Aim of these runs: find the biaxial strain in the (0001) plane at which the density of Ga3In2Sb5 (R3m) comes to 5.460 g/cm³ within 0.020 g/cm³. Method: PBE, program: VASP. The settings available to me are -2, -1, 0, +1 and +2 %, and no others.

Starting point: 0 %, giving 5.334 g/cm³. Stretching a crystal usually lowers its density. With the current value too low, that points me to -1 %, and the run there gives 5.413 g/cm³. The linear estimate from the last two runs is about -1.6 %. Nearest setting available: -2 %. Result: 5.496 g/cm³. Neither -2 % nor -1 % gets within the tolerance of the target, although 5.460 g/cm³ lies between their results and no setting lies between them. I record -2 % as closest, at 5.496 g/cm³. By linear interpolation, 5.460 g/cm³ would be reached at about -1.6 %.